This memo describes a search among 10 crystals that contain zinc for a crystal whose maximum zone-centre phonon frequency without LO shift is 550.75 cm⁻¹, within 10.00 cm⁻¹. Each candidate is calculated in turn with MACE-MPA-0 in MACE 0.3.16.

For each candidate, the mean nearest-neighbour distance has been calculated before. These values are collected in the table below.

| candidate | mean nearest-neighbour distance (Å) |
|---|---|
| Mg4Zn3O7 (C2/m) | 2.13 |
| ZnPbTeS (R3m) | 2.67 |
| MgZn3F8 (Immm) | 2.04 |
| Li2ZnSnS4 (Pmn2_1) | 2.39 |
| SrZnAl2As (P3m1) | 2.65 |
| ZnSnSe2 (R-3m) | 2.80 |
| La2ZnGaNi8 (P-6m2) | 2.53 |
| Zn3Te2Se (Imm2) | 2.56 |
| Li4Zn2SiGeO8 (Pm) | 1.82 |
| ZnCo3N (Pm-3m) | 2.02 |

Among crystals that contain zinc, a larger mean nearest-neighbour distance has mostly gone together with a lower maximum zone-centre phonon frequency without LO shift in earlier results, and the search uses this to choose the next candidate. Starting with Li2ZnSnS4, the calculated maximum zone-centre phonon frequency without LO shift is 388.61 cm⁻¹. That is too low. A candidate with a smaller mean nearest-neighbour distance is needed, so Mg4Zn3O7 (2.13 Å) comes next and gives 544.40 cm⁻¹. This crystal meets the requirement, and the search ends here.